The goal is the pressure that brings the minimum direct gap of NaLi2F3 (Immm) to 7.567 eV, within 0.030 eV. We calculate with PBEsol in the unnamed plane-wave code. A run is possible at 0, 1.5, 3, 4.5 and 6 GPa, and at no setting in between or beyond.

Starting at 0 GPa, the calculation gives 7.470 eV. A value that is too low at the outermost setting leaves only one direction open. The search therefore tries 3 GPa next and obtains 7.779 eV. A straight line through the last two runs reaches the target at about 0.9 GPa. The nearest available setting is 1.5 GPa, which gives 7.631 eV. No setting meets the target. The results at 0 GPa and 1.5 GPa, two neighbouring settings, bracket 7.567 eV, but neither lies within the tolerance. The closest is 1.5 GPa, with 7.631 eV, and a straight line between the two results reaches the target at about 0.9 GPa.